The aim is to find, among 8 crystals of space group C2, one with a minimum direct gap of 1.4 eV (tolerance 0.1 eV). Each candidate is calculated in turn with r2SCAN+D3(BJ)-ATM in the unnamed plane-wave code.

Known beforehand for each candidate is its mean atomic mass:

```
candidate	mean atomic mass (u)
In2Cu2SeS3	66.5
LuYCl6	59.6
Na3LiNb4O12	32.0
In2Au2SeS3	99.8
Bi4Se3O3	112.1
As4S3O3	44.4
In2Ag2SeS3	77.6
Li3AlGa2S6	31.6
```

Previous results for crystals of space group C2 say that a higher mean atomic mass mostly means a smaller minimum direct gap, at least within this group. The search relies on that.

I started with In2Au2SeS3. Result: 1.8 eV. Since the value is too high, a higher mean atomic mass is needed. Bi4Se3O3, with 112.1 u, gives 1.4 eV. That is close enough to 1.4 eV to be within the tolerance, so this crystal is the one sought.